This part of the data set records a search for the pressure that brings the lattice parameter a of AlB3N4 (Imm2) to 2.6214 Å, to within 0.0008 Å, using calculations with rev-vdW-DF2 in VASP. The settings available for runs are 0, 1.5, 3, 4.5 and 6 GPa, and each run uses exactly one of them.

The first run, at 0 GPa, gives 2.6336 Å. The value so far was too high, and since pressure usually shortens the lattice parameters, the search moved to 3 GPa, which gave 2.6256 Å. Drawing a straight line through the two most recent results puts the target at about 4.6 GPa. The closest setting that can be used is 4.5 GPa, which gives 2.6219 Å. The result falls within the tolerance around the target 2.6214 Å, which ended the search after three runs.